Which of 12 crystals of space group I4/mmm has an elastic constant C33 of 213 GPa, to within 7 GPa, is determined by calculating one candidate after another with PET-OMAD-S in UPET 0.3.1.

For each candidate, the volume per atom has been obtained in earlier calculations. These values are collected in the table below.

| candidate | volume per atom (Å³) |
|---|---|
| SnPb4Se5 | 28.0 |
| VAl3 | 14.4 |
| La2Sb | 31.7 |
| LaScP | 22.5 |
| Nb3Pt4 | 16.3 |
| KCuO | 19.2 |
| Ca4Sb2O | 24.8 |
| CuAgSn | 17.5 |
| TiGa3 | 15.2 |
| LuAg2 | 19.7 |
| Sr2Bi | 37.8 |
| InAu2 | 18.7 |

Among crystals of space group I4/mmm, earlier results indicate that the elastic constant C33 is mostly lower where the volume per atom is larger. This trend was used in selecting candidates.

For Sr2Bi, the first candidate, the elastic constant C33 is calculated to be 71 GPa. With the result below the target, SnPb4Se5 is selected next for its smaller volume per atom of 28.0 Å³. This yields 125 GPa. This result is too low, so a crystal with a smaller volume per atom is taken next: LaScP, with a volume per atom of 22.5 Å³. It gives 129 GPa. As the value falls short of the target, a candidate with a smaller volume per atom is chosen, namely Nb3Pt4 (16.3 Å³), which yields 387 GPa. Assuming a linear relation between the last two points, the target corresponds to a volume per atom of roughly 20.5 Å³. Among the candidates left, LuAg2 is closest at 19.7 Å³, and it yields 147 GPa. From a linear estimate, a volume per atom of about 18.8 Å³ is expected to give the target. The calculation is therefore performed for InAu2 (18.7 Å³), the closest remaining candidate, giving 216 GPa. This crystal is thus the one sought, and no further candidates were calculated. In total, six runs were made.